A worked example: setting the lattice parameter a of Al4SbAs3 (P-43m) through the share of Al replaced by Ga

In this example we ask at which share of Al replaced by Ga the lattice parameter a of Al4SbAs3 (P-43m) reaches 5.7824 Å, within 0.0008 Å. We answer the question with calculations using MACE-MPA-0+D3(BJ) in MACE. The calculations can be carried out only at the following settings: 0, 25, 50, 75 and 100 %.

Our starting point is 25 %, which gives 5.7748 Å.

This is too low. Since a single run does not tell us in which direction to go, we make a second run at 75 %, which gives 5.7820 Å.

This is within the tolerance of the target, so the search ends here after two runs.